Among 10 films that contain oxygen, we look for one with an electron affinity of 3.93 eV ± 0.08 eV. Candidates are calculated one by one with PBEsol in VASP.

The mean nearest-neighbour distance of every candidate is known from earlier calculations and listed below.

| candidate | crystal structure | film | mean nearest-neighbour distance (Å) |
|---|---|---|---|
| LaCuTeO(100) | P4/nmm | 4.1 Å | 2.3603 |
| Ag2SO4(010) | Fddd | 11.3 Å | 1.7162 |
| HfO2(100) | – | 12 Å, O at the surface | 2.0155 |
| Mg3ZnCd2O6(100) | – | 13 Å, Cd at the surface | 2.1016 |
| TiO2(100) | rutile | 6.9 Å | 1.8691 |
| CsReO4(001) | I4_1/amd | 7.3 Å | 1.9578 |
| La2O3(10-11) | P-3m1 | 8.9 Å | 2.2735 |
| HfGeO4(001) | I4_1/a | 7.8 Å | 1.8324 |
| LaTaSi2O8(100) | I-4m2 | 6.9 Å | 1.7331 |
| KBrO4(001) | I4_1/a | 9.8 Å | 1.8341 |

The choice follows a trend from earlier results for films that contain oxygen: where the mean nearest-neighbour distance is larger, the electron affinity is mostly smaller. The first calculation, for LaTaSi2O8(100), gives an electron affinity of 4.08 eV. To bring the value down, the next choice has a larger mean nearest-neighbour distance: HfGeO4(001), with 1.8324 Å, giving 3.90 eV. This crystal is the match, and the search concludes.